## Which biaxial strain in the (11-20) plane gives MgB2 (P6/mmm) the maximum zone-centre phonon frequency without LO shift we want

What biaxial strain in the (11-20) plane puts the maximum zone-centre phonon frequency without LO shift of MgB2 (P6/mmm) at 689 cm⁻¹? Within 1 cm⁻¹ is good enough. We try settings one by one with PET-OMat-S in UPET 0.3.1. The choices are -2.4, -1.6, -0.8 and 0 %. Those are the only settings we can run.

Start with -1.6 %. It comes out at 699 cm⁻¹. The value is too high. To see which way it moves, we need a second run. At -2.4 % it's 711 cm⁻¹. Put a straight line through those two points. The target sits at roughly -0.93 %. We run -0.8 %, the nearest setting, and get 689 cm⁻¹. That is inside the tolerance. We end the search after three runs.

Here are all the runs, in the order we made them.

<table>
<tr><th>strain (%)</th><th>max. phonon at Γ, no LO shift (cm⁻¹)</th></tr>
<tr><td>-1.6</td><td>699</td></tr>
<tr><td>-2.4</td><td>711</td></tr>
<tr><td>-0.8</td><td>689</td></tr>
</table>